We have 11 crystals that contain selenium. We want one whose minimum direct gap is 0.56 eV, give or take 0.05 eV. Candidates are calculated one by one with PBE in Quantum ESPRESSO 7.5.

We start from the mean atomic mass, which is known for all candidates:

```
candidate      structure  mean atomic mass (u)
Mg2Zn2Te3Se         Pmm2                  80.1
Ba3ZnP2Se         P4/mmm                  88.3
Mg2Pb3Se2S3          R3m                  92.4
Be3CdSe3S            R3m                  51.1
Pb5Te2Se3           C2/m                 152.8
Mg4CdSe5           I-4m2                  60.4
Na2LiGa3Se3S3       P31m                  49.6
SrAgSeF           P4/nmm                  73.4
Mg3Cd4Te6Se          R3m                  97.7
Li5TaSe5            C2/m                  55.5
ZrHfSe4            P-4m2                  97.6
```

Earlier results for crystals that contain selenium show a pattern. Those with a higher mean atomic mass mostly have a smaller minimum direct gap. This guides our choice. Mg3Cd4Te6Se comes first. Its minimum direct gap is 0.70 eV. The result is above the target. We move to Pb5Te2Se3, with a higher mean atomic mass of 152.8 u. Its result is 0.59 eV. That is the crystal we wanted. It took two runs.